# The mean nearest-neighbour distance of VGa3O7 (R3m) as a function of biaxial strain in the (11-20) plane: locating a target value

The aim here is to find the biaxial strain in the (11-20) plane at which the mean nearest-neighbour distance of VGa3O7 (R3m) comes to 1.8080 Å, within 0.0008 Å. Each step is a PBEsol calculation run in the unnamed code. Calculations are available only at -1, 0, +1 and +2 %, so the answer has to be one of these settings.

At 0 %, the starting point, the result is 1.7976 Å.

With the value too low, the relevant fact is that stretching a crystal usually moves its atoms apart. Accordingly the next run uses +1 %, giving 1.8027 Å.

From a straight line through the two latest points, the target should lie at roughly +2.0 %. A run at +2 %, the nearest setting to this, yields 1.8084 Å.

That is close enough to 1.8080 Å, and the search stops after three runs.